The aim is to find, among 10 crystals that contain antimony, a crystal whose density is 7.0 g/cm³ to within 0.2 g/cm³. Candidates are calculated one after another using r2SCAN in VASP 6.6.1.

The mean atomic mass of each candidate is already known and is listed below.

| candidate | structure | mean atomic mass (u) |
|---|---|---|
| RhSb3 | Im-3 | 117.05 |
| Sb2TeSeS | Cc | 96.43 |
| InBSb2 | P3m1 | 92.29 |
| Ca2InSbO6 | P4/mmm | 41.27 |
| TaNbSb2 | Cm | 129.34 |
| CaMn2Sb2 | P-3m1 | 78.69 |
| YbIn2Sb2 | P-3m1 | 129.24 |
| LiAuSb | P4_222 | 108.56 |
| Cs2KSbI6 | Fm-3m | 118.81 |
| IrSb3 | Im-3 | 139.38 |

For crystals that contain antimony, previous results indicate that the density is mostly higher where the mean atomic mass is higher. The choice of candidates is guided accordingly.

For the first candidate, Cs2KSbI6, the density comes out as 3.9 g/cm³. Being too low, the last result points to a higher mean atomic mass. IrSb3, with 139.38 u, is calculated next and gives 9.1 g/cm³. The straight line through the two most recent results reaches the target near a mean atomic mass of 131.07 u. TaNbSb2, with 129.34 u, is the closest candidate left. Its result is 10.1 g/cm³. TaNbSb2 does not follow the expected trend: its result lies further from the target. This shows that mean atomic mass is not all that counts. The search continues. Being too high, the last result points to a lower mean atomic mass. YbIn2Sb2, with 129.24 u, is calculated next and gives 6.9 g/cm³. With this result inside the tolerance, the crystal is identified and the search stops.